# A search among crystals of space group Pmmm for a given shear modulus

The goal is a shear modulus of 158.75 GPa, within 6.00 GPa, among 10 crystals of space group Pmmm. The candidates are calculated one by one with PET-OMAD-S in UPET 0.3.1.

We start from the mean nearest-neighbour distance of each candidate, which earlier calculations provide, as shown in the following table.

| candidate | mean nearest-neighbour distance (Å) |
|---|---|
| Ge4Se3S | 2.7323 |
| ScTaB4 | 1.9981 |
| HfAlB4 | 1.9761 |
| YTaB4 | 2.0260 |
| ZrHfTi2Si4 | 2.6798 |
| LiYAuP2 | 2.5421 |
| LiLaCdSbAs | 2.8585 |
| Hf3TiC4 | 2.2483 |
| Ti3NbSi2Ge2 | 2.5976 |
| Ag3AuPd3Sb | 2.7823 |

Among crystals of space group Pmmm, a larger mean nearest-neighbour distance has mostly gone together with a lower shear modulus in earlier results. We use this to choose the next candidate.

Starting with LiLaCdSbAs, the shear modulus is 22.23 GPa. Below target. A candidate with a smaller mean nearest-neighbour distance is taken: Hf3TiC4, mean nearest-neighbour distance = 2.2483 Å, giving 162.29 GPa. This crystal therefore fulfils the search, which ends after two runs.